# A search among point defects in crystals that contain gallium for a chosen defect formation energy

Here the question is which of 10 point defects in crystals that contain gallium reaches a defect formation energy of 2.83 eV, give or take 0.40 eV. The defect formation energy is computed for one candidate at a time, with r2SCAN+D3(BJ) in the unnamed plane-wave code. The outward shift of the neighbours of each candidate is known from earlier calculations and is listed in the table below.

\begin{tabular}{lrrr}
\hline
candidate & crystal structure & defect & mean outward shift of neighbours (Å) \\
\hline
Al4Ga2P3N3 & P3m1 & N vacancy (site 1 of 3), cell of 47 atoms & -0.023 \\
GaInP2 & R-3m & In vacancy, cell of 27 atoms & 0.095 \\
LaGaSe2O & Pca2\_1 & O vacancy, cell of 39 atoms & 0.195 \\
YAl6GaIn4N12 & P1 & N vacancy (site 2 of 12), cell of 23 atoms & -0.006 \\
AlGa3In3Sb7 & R3m & In-on-Ga antisite (site 2 of 3), cell of 42 atoms & 0.129 \\
Sc2AlGaO6 & R3 & Sc vacancy (site 1 of 2), cell of 39 atoms & 0.131 \\
CaGa2O4 & spinel & Ga vacancy, cell of 27 atoms & 0.224 \\
Ga3InTe2Se2 & P3m1 & Te vacancy (next to 3 Ga), cell of 31 atoms & -0.198 \\
AlGa7Se5S3 & P3m1 & S-on-Se antisite (site 5 of 5), cell of 48 atoms & -0.054 \\
GaIn3Se3S & P3m1 & Ga vacancy, cell of 31 atoms & -0.525 \\
\hline
\end{tabular}

Among point defects in crystals that contain gallium, a larger outward shift of the neighbours has mostly gone with a higher defect formation energy in earlier results. This guides which candidate to try next.

The Sc vacancy in Sc2AlGaO6 is the first candidate. Its result is 13.69 eV. The result lies above the target, so we pick the Ga vacancy in GaIn3Se3S, whose outward shift of the neighbours of -0.525 Å is smaller. Its result is 2.56 eV. That is within the tolerance, so the search ends with this crystal.